### Biaxial strain in the (001) plane as a means to set the volume per atom of Sc3InN4 (C2/m)

The target is a volume per atom of 11.746 Å³ ± 0.020 Å³ for Sc3InN4 (C2/m). The required biaxial strain in the (001) plane is found from PBE runs in VASP. The accessible settings are restricted to -3, -2, -1 and 0 %.

At -3 %, the result is 11.443 Å³. The value is too low. Since stretching a crystal usually gives it more volume, the next setting is -2 %, which gives 11.597 Å³. From a straight line through the last two points, the target lies near -1.0 %. The run at -1 %, closest to it, yields 11.756 Å³. With this result within tolerance, the search for 11.746 Å³ ends.